The question was which of 14 selenium vacancies had a defect formation energy of 1.63 eV, within 0.10 eV. The defect formation energy was calculated with r2SCAN+D3(BJ) in the unnamed code, one candidate at a time. Values of the maximum shift of a host atom, known for each candidate from earlier work, are given in the table below.

| candidate | crystal structure | defect | max. shift of a host atom (Å) |
|---|---|---|---|
| TiPt2SnSe8 | P3m1 | Se vacancy (site 1 of 8), cell of 35 atoms | 0.403 |
| GeSeS | P-3m1 | Se vacancy, cell of 53 atoms | 0.232 |
| Hf2TeSe2S | P3m1 | Se vacancy (site 1 of 2), cell of 23 atoms | 0.043 |
| Sb6Te4Se4S | Cm | Se vacancy (3-fold site), cell of 29 atoms | 0.603 |
| WMo3Se6S2 | Cm | Se vacancy (site 5 of 6), cell of 23 atoms | 0.054 |
| Bi3Se4 | R-3m | Se vacancy (6-fold site), cell of 27 atoms | 2.461 |
| Bi2TeSe2 | R-3m | Se vacancy, cell of 34 atoms | 0.133 |
| W2Te3Se | Pm | Se vacancy (site 1 of 2), cell of 23 atoms | 0.144 |
| Bi2Sb2Te3Se3 | R3m | Se vacancy (site 2 of 3), cell of 29 atoms | 0.594 |
| AuSe | C2/m | Se vacancy (site 1 of 2), cell of 23 atoms | 0.875 |
| Hf4TiSe10 | P-3m1 | Se vacancy (site 5 of 5), cell of 44 atoms | 0.329 |
| Nb2SeS3 | P3m1 | Se vacancy (site 2 of 2), cell of 35 atoms | 0.598 |
| TaSn2Se4S2 | P3m1 | Se vacancy (site 3 of 4), cell of 35 atoms | 0.617 |
| AlGa7Se5S3 | P3m1 | Se vacancy (site 1 of 5), cell of 47 atoms | 0.328 |

For selenium vacancies, earlier work had found that the defect formation energy tended to be lower when the maximum shift of a host atom was larger. This served as a guide in choosing candidates. The first candidate was the Se vacancy in Hf4TiSe10, whose defect formation energy came out at 4.06 eV. Since the result was too high, the search moved to the Se vacancy in AuSe, a crystal with a larger maximum shift of a host atom of 0.875 Å. Its value was 1.62 eV. This result met the target of 1.63 eV within the tolerance, so the crystal sought had been identified after two runs.